The mean nearest-neighbour distance across crystals of space group P-3m1 and the choice of a candidate

The aim of this numerical experiment is to find, among 11 crystals of space group P-3m1, one whose mean nearest-neighbour distance is 2.217 Å within 0.030 Å. The mean nearest-neighbour distance is calculated with PET-OMAD-S in UPET 0.3.1, one candidate at a time. Already available for every candidate is the mean atomic mass, listed in the following table.

| candidate | mean atomic mass (u) |
|---|---|
| SrZn2Sb2 | 92.4 |
| Si3Pb | 72.9 |
| GeSn2Te3 | 115.5 |
| ZrTi2C3 | 37.2 |
| Co2NiSi6 | 38.3 |
| SnSiO4 | 35.1 |
| Ti3Mo3C2N4 | 42.6 |
| ZrTaN2 | 75.0 |
| Ge3Te2Se | 92.0 |
| LiAuSn2 | 110.3 |
| TiAl | 37.4 |

Among crystals of space group P-3m1, a higher mean atomic mass has in earlier results mostly gone together with a larger mean nearest-neighbour distance. The search uses this to decide which candidate to try.

The first candidate is TiAl, for which the mean nearest-neighbour distance comes out as 2.786 Å. The result is above the target, so we continue with SnSiO4, a candidate with a lower mean atomic mass (35.1 u), and obtain 1.732 Å. Because the last result is too low, we move to ZrTi2C3, whose mean atomic mass of 37.2 u is higher. The calculation yields 2.198 Å. This lies within the tolerance around the target of 2.217 Å, so this crystal is the one sought, found after three runs.